Which pressure brings the density of ZnTe (P6_422) to 6.73 g/cm³, within 0.04 g/cm³, can be answered with HSE06 calculations in VASP, and that is what was done here. Runs are only possible at 0, 2, 4, 6 and 8 GPa, so the answer has to come from one of those settings.

A first calculation at 0 GPa comes out at 6.14 g/cm³. The value so far is too low, and since pressure raises the density, the next setting to try is 2 GPa, which gives 6.36 g/cm³.

A straight line through the last two runs reaches the target at about 5.4 GPa. The nearest available setting is 6 GPa, which gives 6.73 g/cm³. That meets the target within the tolerance, so we can stop here.